## Pressure as a route to a target isotopically pure lattice thermal conductivity at 300 K in FeSi (P2_13)

At what pressure does the isotopically pure lattice thermal conductivity at 300 K of FeSi (P2_13) reach 25.0 W/(m K) within 0.2 W/(m K)? Runs with PBEsol in VASP settle this. Calculations are available only at 0, 1.5, 3, 4.5 and 6 GPa, so the answer must be chosen from these settings.

Starting at 0 GPa gives 24.1 W/(m K).

The value from the first run, made at a limiting setting, falls below the target. The search therefore continues on the only side left, where 1.5 GPa gives 25.0 W/(m K).

The result is within the tolerance, which ends the search after two runs.